**Volume per atom of AlGaIn2O6 (P-6m2) as a function of biaxial strain in the (0001) plane**

Goal: find the biaxial strain in the (0001) plane at which the volume per atom of AlGaIn2O6 (P-6m2) reaches 11.306 Å³, within 0.020 Å³. Calculations with r2SCAN in the unnamed plane-wave code. The grid of settings is fixed at -1, 0, +1 and +2 %, so every run has to use one of these.

Run 1: 0 %, result 11.189 Å³. As stretching a crystal usually gives it more volume, a value that is too low calls for a step toward +2 %. That run gives 11.422 Å³. Straight-line estimate: +1.0 %. Next run at +1 %, the nearest available, returns 11.306 Å³. The target is met within tolerance after three runs. No further runs.